Question: at which strain along [11-20] under uniaxial stress does the volume per atom of SiC (P6_3mc) reach 10.41 Å³, within 0.01 Å³? Calculations with PBEsol in CP2K answer it. Runs are available only at -2, -1, 0, +1 and +2 %.

The search starts at -2 %. The result is 10.26 Å³. Current value: too low. It is known that stretching a crystal usually gives it more volume. That points to -1 %, which gives 10.33 Å³. The last two runs, joined by a straight line, point to about +0.1 %. The closest available setting is 0 %, which gives 10.41 Å³. This meets the target of 10.41 Å³. No further runs.